The target for Cu3Rh (Cmmm) is a volume per atom of 12.439 Å³, within 0.020 Å³. The setting to find is the biaxial strain in the (001) plane, and PBE calculations in Quantum ESPRESSO are used for it. Keep in mind that runs are restricted to -1.5, -0.75, 0, +0.75 and +1.5 %.

We start at 0 % and get 12.596 Å³. So far the result is too high. We know that stretching a crystal usually gives it more volume. That points to -0.75 %, which gives 12.512 Å³. The last two runs, joined by a straight line, point to about -1.40 %. So the next run is at -1.5 %, the nearest setting available, and it gives 12.445 Å³. Good enough. The search is finished.

Here are the runs from this text, listed in order.

| strain (%) | volume per atom (Å³) |
|---|---|
| 0 | 12.596 |
| -0.75 | 12.512 |
| -1.5 | 12.445 |